# Finding the biaxial strain in the (100) plane that gives Ba2TaGaO6 (P4/mmm) a chosen mean nearest-neighbour distance

Here we look for the biaxial strain in the (100) plane at which the mean nearest-neighbour distance of Ba2TaGaO6 (P4/mmm) equals 2.1483 Å, within 0.0010 Å, based on r2SCAN calculations in the unnamed plane-wave code. Runs are available only at the following settings: -1.2, 0, +1.2 and +2.4 %.

At 0 %, the starting point, the result is 2.1413 Å.

So far the result is too low. It is known that stretching a crystal usually moves its atoms apart, which points the search toward +2.4 %. That run gives 2.1488 Å. This is close enough to 2.1483 Å, so no further runs are needed.